Our goal is to find, among 11 crystals that contain bromine, a crystal with an elastic constant C33 of 26 GPa, to within 5 GPa. The elastic constant C33 is calculated with PET-OMat-S in UPET, one candidate at a time.

Earlier calculations give us the formation energy of every candidate, as listed here:

| candidate | structure | formation energy (eV/atom) |
|---|---|---|
| Ti4P2IBr | P-6m2 | -0.777 |
| Mg2SbBr | R-3m | -0.676 |
| Cs2MgPbBr6 | P4/mmm | -1.573 |
| Cs4NbBiBr12 | R-3m | -1.453 |
| Rb4CuAsBr3 | P-6m2 | -1.169 |
| CsRbSn2Br6 | P4/mmm | -1.341 |
| Ca2PBr | R-3m | -1.626 |
| ScV2BrN2 | P-6m2 | -0.961 |
| NaYBr2Cl2 | R3m | -2.027 |
| AlCuBrN | R3m | 0.025 |
| CsYBr2Cl2 | R3m | -2.136 |

For crystals that contain bromine, earlier results suggest that a higher formation energy mostly goes with a higher elastic constant C33. That tells us which candidate to try. We start with Mg2SbBr, and its elastic constant C33 comes out as 53 GPa. The result exceeds the target, so a lower formation energy is needed. Ti4P2IBr has -0.777 eV/atom and gives 162 GPa. Ti4P2IBr doesn't follow the rule of thumb, since its result lies further from the target. So there is more to it than the formation energy. Since the value exceeds the target, the next candidate is Ca2PBr, whose formation energy is lower at -1.626 eV/atom. Its result is 54 GPa. The linear estimate from the last two results is a formation energy of about -1.846 eV/atom. We take NaYBr2Cl2 (-2.027 eV/atom), the closest one left, and get 27 GPa. This result is close enough to 26 GPa, which makes it the crystal we were after.